We now ask which of 11 point defects in crystals that contain antimony has a change in volume per atom of 0.57 %, within 0.10 %, calculating the change in volume per atom for one candidate at a time with PBEsol in VASP 6.6.1. Before starting, we list the distance to the site's neighbours of each candidate, which is known from earlier calculations.

```
candidate,crystal structure,defect,mean distance to neighbours (Å)
CaHgGeSb2,P-6m2,25% Sc,3.47
SrMg2Sb2,P-3m1,"Ag-doped, cell of 30 atoms",2.86
GaIn2Sb2As,P3m1,"Sn-doped, cell of 24 atoms",2.72
SrHfZn4Sb4,P2/m,25% In,3.02
AlGaIn2Sb4,P-4m2,"Ge-doped, cell of 32 atoms",2.72
Al2Ga2Sb3As,R3m,"Si-doped, cell of 32 atoms",2.63
InAlSb2,P3m1,11.1% Zn,2.61
AlGa2Sb2P,P3m1,"Se-doped, cell of 24 atoms",2.58
K2Mg2SbAs,C2/c,"S-doped, cell of 24 atoms",2.62
HgGeSb2,R3m,25% Si,2.52
Ga4In2SbAs5,Cm,25% Mg,2.57
```

Earlier results for point defects in crystals that contain antimony show that those with a larger distance to the site's neighbours mostly have a larger change in volume per atom, and this guides our choice among the candidates.

For the first candidate, HgGeSb2 with 25% Si, the change in volume per atom comes to -8.96 %. As the last result is too low, we pick SrHfZn4Sb4 with 25% In, whose distance to the site's neighbours of 3.02 Å is larger, and find 4.87 %. The straight line through the two most recent results reaches the target at a distance to the site's neighbours of about 2.86 Å. Choosing the nearest remaining crystal, Ag-doped SrMg2Sb2 with 2.86 Å, we find -0.85 %. At this point the search can go no further. The rule we have followed, together with what the calculations have shown, puts the distance to the site's neighbours of the wanted crystal somewhere between 2.86 Å and 3.02 Å, yet none of the remaining candidates lies there. Of everything computed in the three runs, the value for Ag-doped SrMg2Sb2 came closest, at -0.85 %.